Goal: find the biaxial strain in the (001) plane at which the volume per atom of SnO2 (rutile) reaches 12.26 Å³, within 0.01 Å³. Calculations with PET-OMat-S+D3(BJ) in UPET are used to answer this. Available settings for the runs: -1.5, -1, -0.5 and 0 %, and no others.

First run at 0 %: 12.42 Å³. Because stretching a crystal usually gives it more volume, a value that is too high means stepping toward -1 %. Result: 12.26 Å³. That is within tolerance, so the search stops here.